The aim is to find the biaxial strain in the (0001) plane at which ZrSiC2 (P3m1) has a minimum direct gap of 0.652 eV, to within 0.010 eV. Calculations use PBE in VASP. Runs are possible only at -2, -1, 0, +1 and +2 %.

A first calculation at 0 % yields 0.792 eV. Too high. A second run at -2 % is needed to see the trend. It gives 0.655 eV. The target is met within the tolerance, and the search is complete.